This search runs through 12 crystals that contain mercury to find a bulk modulus of 39.62 GPa, allowing 1.00 GPa. Calculations with PBE in the unnamed plane-wave code are done for one crystal at a time.

The table lists the mean nearest-neighbour distance of each candidate, taken from earlier calculations.

| candidate | mean nearest-neighbour distance (Å) |
|---|---|
| Zn4Cd3HgSe8 (R3m) | 2.534 |
| NaSc2HgTe4 (P4/mmm) | 3.013 |
| HgCdSe2 (Pmn2_1) | 2.691 |
| MgHgTeSe (P3m1) | 2.718 |
| ZnHg2Te3 (C2) | 2.707 |
| Li4Mg3Hg (Im-3m) | 2.926 |
| Na2HgSI (P4/mmm) | 2.894 |
| CdHg5Te6 (Pm) | 2.874 |
| HgSnCO (R3m) | 2.109 |
| Cd3HgSeS3 (P3m1) | 2.586 |
| CuHgTeS (P-4m2) | 2.471 |
| Hg4TeSe3 (P-43m) | 2.742 |

The choice is guided by earlier results for crystals that contain mercury. In these, a larger mean nearest-neighbour distance mostly accompanies a lower bulk modulus. CdHg5Te6 is calculated first and gives a bulk modulus of 34.27 GPa. Since the value is too low, the search moves to a smaller mean nearest-neighbour distance. Hg4TeSe3, with 2.742 Å, gives 40.07 GPa. This is the crystal sought. The search ends after two runs.